Screening crystals of space group F-43m for a given longitudinal speed of sound

This section describes how I searched 13 crystals of space group F-43m for a longitudinal speed of sound of 4.851 km/s (within 0.200 km/s), computing the longitudinal speed of sound for each candidate in turn with r2SCAN in the unnamed plane-wave code. From earlier calculations, I have the following values of mean nearest-neighbour distance for the candidates.

| candidate | mean nearest-neighbour distance (Å) |
|---|---|
| CsLiWO4 | 2.038 |
| LiLuRhSb | 2.827 |
| CsRbSnCl6 | 2.720 |
| MnCoRhGe | 2.552 |
| TiNbRhMo | 2.730 |
| Mg4SiGeO8 | 1.812 |
| TaWMo2 | 2.760 |
| Mg4SiSnO8 | 1.867 |
| LiAlCo4Se8 | 2.380 |
| TiNbRuMo | 2.725 |
| Mg4HfSiO8 | 1.868 |
| TiTaAlW | 2.763 |
| MgZnIn4O8 | 2.071 |

Earlier results for crystals of space group F-43m show that those with a larger mean nearest-neighbour distance mostly have a lower longitudinal speed of sound. I used this to guide the choice of the next candidate.

The longitudinal speed of sound of LiLuRhSb, the first candidate, is 4.385 km/s.

Since the result falls short of the target, the next candidate has a smaller mean nearest-neighbour distance. I took TiNbRuMo (2.725 Å) and obtained 6.211 km/s.

The last two results, joined by a straight line, point to a mean nearest-neighbour distance of about 2.801 Å. Among those left, TiTaAlW is closest, at 2.763 Å. It yields 4.910 km/s.

This meets the target: TiTaAlW has 4.910 km/s, and I stopped after three runs.